For Mg2Pb (antifluorite), we look for the strain along [110] under uniaxial stress at which the density equals 5.14 g/cm³ within 0.01 g/cm³. Each run uses PBE in SIESTA 5.4.2. The setting must come from the list -2, -1, 0, +1 and +2 %, as these are the only values at which a run is possible.

A first calculation at +1 % returns 5.05 g/cm³. The value so far is too low. Since stretching a crystal usually lowers its density, the next run moves to 0 %, which gives 5.07 g/cm³. The previous step moves toward the target but stops short of it. A run further on, at −1 %, returns 5.10 g/cm³. The last two runs, joined by a straight line, point to roughly −2.3 %. We choose −2 %, the nearest available setting, and find 5.13 g/cm³. This meets the target 5.14 g/cm³ within the tolerance and ends the search after four runs.